The question here is which of 13 crystals that contain sulfur has a Young's modulus of 85 GPa, within 2 GPa. We calculate the Young's modulus one candidate at a time with r2SCAN+D4 in the unnamed plane-wave code.

From earlier calculations, we already know the mean nearest-neighbour distance of each candidate:

```json
[
  {"candidate": "Cs6TeSF2", "structure": "Fm-3m", "mean nearest-neighbour distance (Å)": 3.1025},
  {"candidate": "K3SI", "structure": "R3", "mean nearest-neighbour distance (Å)": 3.1534},
  {"candidate": "Ag3SI", "structure": "R3", "mean nearest-neighbour distance (Å)": 2.6252},
  {"candidate": "CuInS2", "structure": "P6_3/mmc", "mean nearest-neighbour distance (Å)": 2.2401},
  {"candidate": "Ga2SeS", "structure": "P-6m2", "mean nearest-neighbour distance (Å)": 2.3915},
  {"candidate": "NaInS2", "structure": "R-3m", "mean nearest-neighbour distance (Å)": 2.6965},
  {"candidate": "MgS2", "structure": "R-3m", "mean nearest-neighbour distance (Å)": 2.2501},
  {"candidate": "Bi2Te2S", "structure": "R-3m", "mean nearest-neighbour distance (Å)": 3.0191},
  {"candidate": "CsS2O6", "structure": "R-3m", "mean nearest-neighbour distance (Å)": 1.8196},
  {"candidate": "Ga3InSe2S2", "structure": "P3m1", "mean nearest-neighbour distance (Å)": 2.4409},
  {"candidate": "CdS", "structure": "zinc blende", "mean nearest-neighbour distance (Å)": 2.5356},
  {"candidate": "Na3SI", "structure": "Pm-3m", "mean nearest-neighbour distance (Å)": 2.8495},
  {"candidate": "Li3SI", "structure": "R3", "mean nearest-neighbour distance (Å)": 2.5241}
]
```

Earlier results for crystals that contain sulfur show that those with a larger mean nearest-neighbour distance mostly have a lower Young's modulus, and we use this to guide the choice.

Starting with Bi2Te2S, the Young's modulus is 44 GPa. As the result falls short of the target, NaInS2, with a smaller mean nearest-neighbour distance of 2.6965 Å, is calculated next and gives 85 GPa. That matches the target of 85 GPa, and we can stop after two runs.